The aim is to find, among 13 crystals that contain silicon, one with a density of 9.8 g/cm³, within 0.3 g/cm³. Candidates are calculated one after another with r2SCAN in VASP.

The mean atomic mass of every candidate is known beforehand:

| candidate | structure | mean atomic mass (u) |
|---|---|---|
| Ti5V3Si8 | Cmmm | 39 |
| Ni3Pd2IrSi3 | Amm2 | 74 |
| TiSiO4 | Pmma | 23 |
| Mg3ZnSi2O8 | R-3m | 23 |
| CoNi5Ir2Si8 | Pm | 60 |
| ZrHfCoNi3Si4 | P2 | 62 |
| Hf3Co2Si3 | Cmcm | 92 |
| SrGaSiH | P3m1 | 47 |
| SiGe | Pmm2 | 50 |
| HfSi2SnO8 | Cm | 40 |
| Zr3Nb5Si8 | Pm | 60 |
| WSiAs | P4/nmm | 96 |
| MnNiRhSi | F-43m | 61 |

In crystals that contain silicon, as earlier results show, the density mostly rises with the mean atomic mass: a higher mean atomic mass goes with a higher density. This guides the search.

First comes CoNi5Ir2Si8, with a density of 8.0 g/cm³.

Since the value is too low, ZrHfCoNi3Si4 is chosen next for its higher mean atomic mass, 62 u. It gives 7.6 g/cm³.

The rule of thumb fails for ZrHfCoNi3Si4, whose result moved away from the target. The mean atomic mass is only part of the picture. The search goes on. Since the value is too low, Ni3Pd2IrSi3 is chosen next for its higher mean atomic mass, 74 u. It gives 9.9 g/cm³.

That matches the target of 9.8 g/cm³, so this is the crystal sought. The search stops here.